Among 10 crystals of two elements, which one has an isotopically pure lattice thermal conductivity at 300 K equal to 92.41 W/(m K), to within 10.00 W/(m K)? We answer this by calculating the isotopically pure lattice thermal conductivity at 300 K of candidates in turn, using r2SCAN in VASP.

For each candidate the Debye temperature has been calculated before, and the values are listed in the table.

| candidate | elastic Debye temperature (K) |
|---|---|
| SrO (rock salt) | 443.8 |
| Si7Sn (I-42m) | 529.9 |
| AlN (NiAs type) | 1149.2 |
| Si7Ge (I-42m) | 599.9 |
| MgSe (zinc blende) | 264.1 |
| AlN (P4_2/mnm) | 878.4 |
| SiC (P6_3mc) | 1196.0 |
| Rb2Se (antifluorite) | 137.5 |
| InP (zinc blende) | 305.8 |
| SiO2 (P3_221) | 572.9 |

In earlier results for crystals of two elements, those with a higher Debye temperature have mostly had a higher isotopically pure lattice thermal conductivity at 300 K, so we choose candidates with this in mind.

The first candidate is SrO, whose isotopically pure lattice thermal conductivity at 300 K comes out at 14.19 W/(m K). Since the value is too low, we choose Si7Ge, with a higher Debye temperature of 599.9 K, and obtain 68.10 W/(m K). The target has not been reached, and so the next choice is AlN (P4_2/mnm), with a higher Debye temperature (878.4 K). This gives 247.76 W/(m K). The search closes without a result. Both the rule used to choose candidates and the values computed so far point to a Debye temperature in the interval from 599.9 K to 878.4 K, and no candidate left untested lies in it. Of the crystals examined, Si7Ge came closest, at 68.10 W/(m K).